This workflow searches 13 films with (11-20) faces for one whose ionisation energy equals 6.5 eV to within 0.1 eV, calculating candidates one after another with HSE06@PBE in GPAW 26.7.0. Structural relaxation was carried out earlier with PBEsol, and the relaxed structures served as input for these calculations.

The following table gives the band gap of the candidates, taken from calculations made earlier.

| candidate | crystal structure | film | band gap (eV) |
|---|---|---|---|
| ZnCdSeS(11-20) | R3m | 10.0 Å | 2.492 |
| SrZnCdAs2(11-20) | P3m1 | 8.6 Å | 1.197 |
| YAlO3(11-20) | P3m1 | 8.3 Å | 4.347 |
| Si(11-20) | P6_3/mmc | 9.6 Å, H-capped | 1.945 |
| CdPbSeS(11-20) | R3m | 6.1 Å | 2.732 |
| Al2BAs3(11-20) | P3m1 | 9.5 Å | 1.136 |
| AlB3N4(11-20) | P3m1 | 6.7 Å | 3.502 |
| Ge2TeS(11-20) | R3m | 8.0 Å | 1.200 |
| Y2O3(11-20) | P-3m1 | 7.3 Å | 4.218 |
| AlAgO2(11-20) | R-3m | 8.6 Å | 2.795 |
| AlGaO3(11-20) | R3c | 4.9 Å | 3.702 |
| MgCdSeS(11-20) | R3m | 6.2 Å | 3.051 |
| MgTe(11-20) | wurtzite | 20.5 Å | 3.365 |

In earlier results for films with (11-20) faces, crystals whose band gap is larger mostly have an ionisation energy that is higher, which serves as a guide for the selection. Starting the search, Al2BAs3(11-20) is calculated first and gives 5.4 eV. The result falls short of the target, so the search moves to ZnCdSeS(11-20), whose band gap of 2.492 eV is larger. It gives 6.3 eV. The linear estimate from the last two results is a band gap of about 2.793 eV. Among those left, AlAgO2(11-20) lies closest (2.795 eV) and gives 6.2 eV. Contrary to the rule of thumb, AlAgO2(11-20) lands further from the target, so the band gap cannot be the only factor. The search goes on. With the last result too low, MgCdSeS(11-20) is chosen next for its larger band gap of 3.051 eV. Its calculation gives 6.5 eV. With this value the crystal meets the requirement, and no further candidates need to be calculated.